## Locating a target maximum zone-centre phonon frequency without LO shift for BN (P-6m2) by varying the biaxial strain in the (0001) plane

We seek the biaxial strain in the (0001) plane at which BN (P-6m2) attains a maximum zone-centre phonon frequency without LO shift of 1316.0 cm⁻¹, within 9.0 cm⁻¹, using GFN1-xTB calculations in tblite. Calculations are, however, available only at -1, 0, +1 and +2 %, so the answer must be drawn from these settings alone.

The calculation at 0 % returns 1254.7 cm⁻¹. The value falls short of the target. Since one run alone does not reveal the direction of change, a further calculation is performed at +2 %, yielding 1139.8 cm⁻¹. A straight line through the last two runs reaches the target at about −1.1 %. The nearest available setting is −1 %, which gives 1315.6 cm⁻¹. With the target met to within the tolerance, nothing further is required.